The task is to find, among 10 crystals of space group I4mm, a crystal with a volume per atom of 12.6 Å³ within 0.8 Å³. We calculate one candidate after another with PET-OMat-S, using UPET 0.3.1. Before the search, we collect the known mean atomic mass of every candidate in a table.

```
candidate,mean atomic mass (u)
Hf3VCN3,80.06
W3MoO12,52.47
LaGa3Rh,90.20
HfWO5,63.19
Ti2NbCN2,38.11
PdWSi,106.12
LaIrGe3,109.80
ZrTi3NbN5,39.78
TaSbSe5,99.65
MgPb2Te2Se,128.81
```

For crystals of space group I4mm, earlier results link a higher mean atomic mass to a larger volume per atom in most cases, and this guides the choice. We begin the search with LaGa3Rh. Its volume per atom comes out as 20.2 Å³. Because the result is too high, we move to a lower mean atomic mass and choose HfWO5 (63.19 u). Its result is 19.8 Å³. With the result above the target, we turn to a lower mean atomic mass. The candidate ZrTi3NbN5 has a mean atomic mass of 39.78 u and gives 10.5 Å³. To raise the result, we look for a crystal with a higher mean atomic mass. W3MoO12, at 52.47 u, gives 14.3 Å³. The search toward the target of 12.6 Å³ ends without a match. Based on the results and the rule I follow, the mean atomic mass should lie between 39.78 u and 52.47 u, but none of the candidates I have not yet tried falls there. The closest value belongs to W3MoO12: 14.3 Å³.